We seek, among 13 crystals that contain gallium, a crystal whose shear modulus is 45.3 GPa, to within 2.0 GPa. Candidates are calculated one after another with MACE-MPA-0 in MACE.

Earlier calculations give the volume per atom of every candidate. These values are collected in the following table.

| candidate | structure | volume per atom (Å³) |
|---|---|---|
| GaAuGeTe4 | I-4 | 31.9 |
| Al2GaIn2As5 | R3m | 25.8 |
| GaInB2N4 | Pm | 10.9 |
| Ga7BiAs3N3 | R3m | 19.7 |
| Ga3InO6 | R3 | 10.7 |
| Ga7As3PN3 | R3m | 17.9 |
| Al3Ga2InSb6 | Pm | 30.8 |
| AlGa4P5 | I-4 | 20.9 |
| AlGaAg2S4 | I-42m | 21.9 |
| GaIn4Sb5 | R3m | 34.9 |
| Ga2Ag2TeSe3 | Fmm2 | 27.1 |
| GaB5Sb2As4 | Cm | 16.8 |
| GaIn3SbN3 | Pmm2 | 18.1 |

Among crystals that contain gallium, a larger volume per atom has in earlier results mostly gone together with a lower shear modulus. The search draws on this tendency.

The search starts with Ga7As3PN3. The result is 32.8 GPa. The result falls short of the target. We therefore turn to GaInB2N4, whose volume per atom of 10.9 Å³ is smaller. Its value is 52.8 GPa. This is too high, so a crystal with a larger volume per atom comes next. It is GaB5Sb2As4, with a volume per atom of 16.8 Å³, and it gives 46.6 GPa. This lies within the tolerance. This crystal is the one that was sought.